## Young's modulus across crystals that contain germanium and choice of a crystal with the wanted value

Among 12 crystals that contain germanium, one with a Young's modulus of 52 GPa to within 8 GPa was sought. Candidates were calculated one at a time with PET-OMat-S in UPET.

Earlier calculations provide the volume per atom of each candidate, as given in the table below.

```
candidate    structure  volume per atom (Å³)
SiGe3Sn6Pb2         C2                32.803
Si3Ge10Sn3        Imm2                25.411
GeSnPbC          P-4m2                24.114
WGeC2             P3m1                12.789
ZrTiSiGe          Pmmm                17.197
WSiGe             Pmmn                14.547
Cr4AlGeC2        P-6m2                11.173
Ge7C              P3m1                20.881
Mn2AlCo4Ge      P4/mmm                11.641
ZrHf3Si3Ge          Pm                17.593
Zr3HfSi4Ge4       C222                17.438
Si2Ge         I4_1/amd                21.376
```

Earlier results for crystals that contain germanium show that those with a larger volume per atom mostly have a lower Young's modulus. This trend guided the choice of candidates. First in line is ZrHf3Si3Ge, yielding 208 GPa. The value lies above the target. The search therefore moves to Si3Ge10Sn3, whose volume per atom of 25.411 Å³ is larger, and obtains 90 GPa. As the value is above the target, SiGe3Sn6Pb2 is chosen next for its larger volume per atom of 32.803 Å³, and it gives 54 GPa. This crystal is therefore the one sought, and the search ends here.